Goal: find the thickness of a film with (11-20) faces at which YB2 (P6/mmm) has a mean nearest-neighbour distance of 2.0508 Å (±0.0050 Å). All runs used r2SCAN in VASP 6.6.1. Runs are only available at 6.5, 8.2, 9.8 and 11.5 Å.

First run at 11.5 Å, result 2.0729 Å.

The value from the first run, at the edge of the available settings, is too high. That leaves one direction only, and 8.2 Å gives 2.0478 Å. That meets the target of 2.0508 Å within the tolerance, so no further runs are needed.